Starting from 9 films that contain iron, candidates were calculated one by one with LDA in Quantum ESPRESSO 7.5 to find one with a maximum atomic spin moment of 2.92 μB, within 0.03 μB. All crystal structures came from an earlier relaxation with PBE. For each candidate, the density of states near the Fermi level from earlier calculations is given here.

```
candidate        crystal structure                     film  DOS within 0.2 eV of the Fermi level (states/eV per atom)
FeCo2(0001)              CdI2 type                   12.3 Å                                                        1.3
FeNi2(110)                  I4/mmm                    8.9 Å                                                        1.0
FePd3(111)              Cu3Au type                   11.2 Å                                                        1.0
MnFeNi4Si2(110)                  –   8 Å, Fe at the surface                                                        0.9
Fe5Ru2(001)                      –  10 Å, Ru at the surface                                                        1.1
FeNi3(111)              Cu3Au type                   10.2 Å                                                        0.9
AlFe(110)                CsCl type                   10.2 Å                                                        1.1
FeTc(0001)                       –   9 Å, Fe at the surface                                                        1.9
Fe2CoAu(110)                  Pmmm                    6.5 Å                                                        1.1
```

Candidates were chosen using a trend seen in earlier results for films that contain iron, where a higher density of states near the Fermi level mostly came with a smaller maximum atomic spin moment. First, Fe2CoAu(110) was calculated, giving 2.81 μB. This was too low, so a crystal with a lower density of states near the Fermi level came next: FeNi2(110), with a density of states near the Fermi level of 1.0 states/eV per atom. It gave 2.95 μB. This was the crystal that had been looked for, and the search ended after two runs.